What share of Sn replaced by Se brings the lattice parameter a of SnS2 (P6_3mc) to 3.647 Å, within 0.001 Å? This was settled by calculations with r2SCAN+D3(BJ), using the unnamed code. The settings at which runs are possible are limited to 0, 5.56, 12.5 and 25 %.

A value of 3.636 Å was obtained from the first run, at 25 %. Since the first run already used an extreme setting and its value came out too low, the search could only continue in one direction. The next run was made at 5.56 %, which gave 3.653 Å. A straight line through the last two results gives about 12.4 % for the target. The nearest available setting is 12.5 %, which gave 3.646 Å. This agrees with the target of 3.647 Å within the tolerance. In total, three runs were made.